The aim is to identify, among 8 crystals that contain indium, a crystal with an electronic permittivity within 0.200 of 6.644. The electronic permittivity is obtained with r2SCAN+D3(BJ)-ATM in the unnamed code for a single candidate at a time.

The minimum direct gap of each candidate, known from earlier calculations, is listed in the table below.

```
candidate          minimum direct gap (eV)
YV2InO8 (I-4)                        2.525
CaInAsO (P6_3mc)                     1.336
Al2GaInN4 (I-4)                      2.593
Sc4InN5 (I4/m)                       1.832
Al3InN4 (P3m1)                       1.853
Sc3InN4 (Pmm2)                       1.884
Sc4InN5 (C2/m)                       1.665
Sr2NbInO6 (Fm-3m)                    4.215
```

Among crystals that contain indium, a larger minimum direct gap has generally gone together with a lower electronic permittivity in earlier results, and the search makes use of this.

1. Sc4InN5 (C2/m) is calculated first and gives 8.641.
2. Being too high, this result points to a crystal with a larger minimum direct gap. The choice falls on YV2InO8 (2.525 eV), which yields 4.968.
3. On a linear estimate from the two most recent results, the target corresponds to a minimum direct gap near 2.133 eV. The closest remaining candidate is Sc3InN4, at 1.884 eV. Its result is 6.705.

This crystal is the one sought, and the search concludes after three runs.